Which of the crystals of space group Immm has the wanted transverse speed of sound

Below, 11 crystals of space group Immm are examined one at a time until one has a transverse speed of sound within 0.10 km/s of 2.72 km/s. Each transverse speed of sound is calculated with MACE-MPA-0 in MACE 0.3.16. The table below lists the volume per atom of each candidate, taken from earlier calculations.

```
candidate,volume per atom (Å³)
Ca2Mg2CdO5,12.23
Rh2Ru,14.11
Ir3SnO8,11.53
CoPt2Si6,15.24
Cu4Pt,12.82
Ba2Sn3,36.12
Ti2NbN3,9.98
TaNbCoRu5,14.54
Hf2AlSi2,16.53
Ta2Nb3C5,11.33
KNi2Sb2P2,22.96
```

The choice is guided by what earlier results show for crystals of space group Immm: where the volume per atom is larger, the transverse speed of sound is mostly lower. The first candidate is Rh2Ru, whose transverse speed of sound comes out at 3.80 km/s. Since the result exceeds the target, the next choice is KNi2Sb2P2, whose volume per atom of 22.96 Å³ is larger. It yields 1.80 km/s. A linear estimate from the last two results points to a volume per atom of about 18.89 Å³. The closest candidate left is Hf2AlSi2, at 16.53 Å³. It gives 3.13 km/s. The search ends here without a match. Judging by the results so far and the rule that guided the search, the crystal we are looking for should have a volume per atom between 16.53 Å³ and 22.96 Å³, but none of the candidates not yet computed falls in that range. The closest result came from Hf2AlSi2, at 3.13 km/s.